The aim is the pressure at which Sn3As4 (P-43m) has a volume per atom of 25.582 Å³, to within 0.090 Å³. Calculations use MS2 in VASP 6.6.1. Runs are restricted to 0, 1, 2 and 3 GPa, and the search is confined to these settings.

First, 0 GPa: the run gives 27.281 Å³. It is known that pressure lowers the volume per atom. Because the current value is too high, the next run used 2 GPa and obtained 26.023 Å³. Drawing a straight line through the last two results puts the target near 2.7 GPa. The run at 3 GPa, the nearest setting, gives 25.531 Å³. This is within the tolerance. The search is complete after three runs.